**Setting biaxial strain in its plane to reach a given film height in ZrSnSe4 (single layer)**

Target: film height of ZrSnSe4 (single layer) at 3.095 Å ± 0.005 Å. Variable: biaxial strain in its plane. Method r2SCAN, program VASP. Runs are available only at -1.5, -0.75, 0, +0.75 and +1.5 %.

Run 1, at 0 %: 3.147 Å. Value too high. Probe at +0.75 % to find the direction: 3.119 Å. From a linear fit to the last two runs, target near +1.39 %. Closest setting +1.5 % gives 3.092 Å. The result is close enough to 3.095 Å. Search ends.